This search covers 11 crystals of space group P-4m2 and looks for a mean nearest-neighbour distance of 2.6384 Å within 0.0200 Å, using PBEsol as implemented in VASP 6.6.1 for one candidate after another.

For every candidate we already know the mean atomic mass. It is listed below.

| candidate | mean atomic mass (u) |
|---|---|
| Ga2BiSb | 117.55 |
| V2AgSb3 | 95.84 |
| TiCo8W3 | 89.24 |
| ZrHfTi2O8 | 41.12 |
| Ga4Sb3N | 82.27 |
| Ga3CuAs2Te2 | 84.72 |
| Sr3Zr3In2N2 | 79.42 |
| Fe3Co3PtW | 90.41 |
| Zn3HgS4 | 65.62 |
| LaTaO4 | 63.98 |
| Si7Ge | 33.65 |

Among crystals of space group P-4m2, a higher mean atomic mass mostly goes with a larger mean nearest-neighbour distance, according to earlier results. This tells us where to look first.

1. The first candidate is V2AgSb3. Its mean nearest-neighbour distance comes out as 2.7702 Å.
2. The result is above the target. We move to a lower mean atomic mass and pick Ga4Sb3N (82.27 u), which gives 2.4296 Å.
3. The linear estimate says a mean atomic mass of about 90.59 u. We pick Fe3Co3PtW, whose mean atomic mass of 90.41 u is the closest available, and obtain 2.5322 Å.

This search ended without a match. Going by the results so far and the rule that guided the search, the crystal we want should have a mean atomic mass between 90.41 u and 95.84 u, but none of the candidates we have not yet tried falls in that range. The closest we came was Fe3Co3PtW, at 2.5322 Å.